To find the pressure at which InAgSe2 (I-42d) attains a lattice parameter a of 6.01 Å, within 0.01 Å, we performed a series of PBEsol calculations with Quantum ESPRESSO. Since runs are possible only at 0, 1.5, 3 and 6 GPa, the answer is restricted to these values.

The search started from 0 GPa, which gives a value of 6.06 Å. It is known that pressure usually shortens the lattice parameters. As the current result was too high, this pointed to 3 GPa as the next setting, and the run there gave 5.97 Å. A straight line through the last two results reaches the target at about 1.7 GPa. The nearest available setting is 1.5 GPa, which gives 6.01 Å. The result is thus within the tolerance, and the search concluded after three runs in total.